Our target is a lattice parameter a of 4.625 Å for TaVMoSi6 (P2), within 0.003 Å, and the setting to vary is the pressure. Each run is a PBE calculation in GPAW 26.7.0. The choice is limited, as the calculations can be carried out only at 0, 1.5, 3 and 6 GPa.

We begin at 0 GPa, which yields 4.677 Å.

So far the value is too high. Since pressure usually shortens the lattice parameters, the next setting to try is 3 GPa, which gives 4.650 Å.

A straight line through the last two runs reaches the target at about 5.8 GPa. The nearest available setting is 6 GPa, which gives 4.625 Å.

That is within the tolerance, so the search stops here.